Shear strain between [110] and [001] as a control parameter for the mean nearest-neighbour distance of TaFePb2O6 (P4/mmm)

The mean nearest-neighbour distance of TaFePb2O6 (P4/mmm) was calculated with MACE at the MACE-MPA-0 level for several values of the shear strain between [110] and [001], until a value of 2.130 Å was reached within 0.001 Å. No runs are possible at settings other than 0, +1.8, +3.6 and +5.4 %.

A first run at +5.4 % gave 2.121 Å. The first run was performed at an end of the range of settings and fell short of the target. The remaining candidates therefore lay on one side only, and the calculation was repeated with +3.6 %, giving 2.125 Å. A linear estimate from the previous two runs suggests +1.4 %. Accordingly, +1.8 % was chosen as the nearest available setting, yielding 2.130 Å. The deviation from the target of 2.130 Å is smaller than the tolerance, and the search was stopped at this point.